We search for the strain along [001] under uniaxial stress that brings the band gap of LiGaO2 (P4/mmm) to 3.735 eV, with a tolerance of 0.030 eV. Each run uses G0W0@PBEsol in VASP. These calculations start from structures relaxed with LDA. The choice of settings is limited to -1.6, -0.8, 0, +0.8 and +1.6 %.

We start at +1.6 % and obtain 3.192 eV. The first result, taken at an end of the range, was too low. This leaves only one direction open. Running with +0.8 % gives 3.385 eV. From the last two runs, a linear estimate gives roughly -0.65 %. The nearest setting is -0.8 %, with a result of 3.726 eV. This meets the target of 3.735 eV within the tolerance, and the search stops.